This section reports on a search for the biaxial strain in the (0001) plane at which CaLiAlF6 (P-31c) attains a volume per atom of 11.99 Å³, with a tolerance of 0.02 Å³. All runs use PET-OMat-S in UPET 0.3.1. The runs are restricted to -1.5, -0.75, 0, +0.75 and +1.5 %, and no other settings are available.

The initial run was made at 0 % and produced 12.07 Å³.

It is established that stretching a crystal usually gives it more volume. Given that the value so far is too high, the next setting to examine is -1.5 %, and its result is 11.88 Å³.

A linear estimate from the last two results places the target at about -0.63 %. The run was made at -0.75 %, the closest setting available, and yielded 11.98 Å³.

The search is therefore complete, having required three runs in total.